I used SCAN in VASP 6.6.1 to find which of 11 crystals that contain gallium reaches an effective hole mass of 1.1 mₑ. The tolerance was 0.1 mₑ, and each run covered one candidate. The geometries come from an earlier relaxation with PBEsol. That is not the method behind the values here.

From earlier calculations we have the minimum direct gap for each candidate:

| candidate | structure | minimum direct gap (eV) |
|---|---|---|
| ScGaN2 | R-3m | 1.677 |
| Al3GaSb2As2 | Cmm2 | 0.721 |
| AlGaSbP | Pmm2 | 0.601 |
| KGaO2 | P6_3/mmc | 1.852 |
| GaIn2BN4 | P3m1 | 0.661 |
| AlGaO3 | Cm | 4.003 |
| Sc2GaBN4 | P3m1 | 2.796 |
| AlGa5As6 | P31m | 0.861 |
| AlGaO3 | R3c | 4.681 |
| Al2GaIn2P5 | Cm | 2.103 |
| Ga2InAs2P | I-4m2 | 0.681 |

Earlier results tell us something about crystals that contain gallium. When the minimum direct gap is larger, the effective hole mass is mostly larger too. I relied on that.

The first candidate is KGaO2. Its effective hole mass comes out as 1.8 mₑ. Too high, so I picked AlGa5As6, whose minimum direct gap is smaller at 0.861 eV. Its result is 0.1 mₑ. The last two results, on a straight line, reach the target at a minimum direct gap near 1.444 eV. Among the candidates left, ScGaN2 is nearest with 1.677 eV. It comes out at 0.6 mₑ. The short answer is that the search found nothing. In total it took three runs. Based on what we computed and on the search rule, the minimum direct gap we need lies between 1.677 eV and 1.852 eV. I went through the candidates we had not tried yet. None of them has a minimum direct gap in that range. The best we got was 0.6 mₑ, for ScGaN2.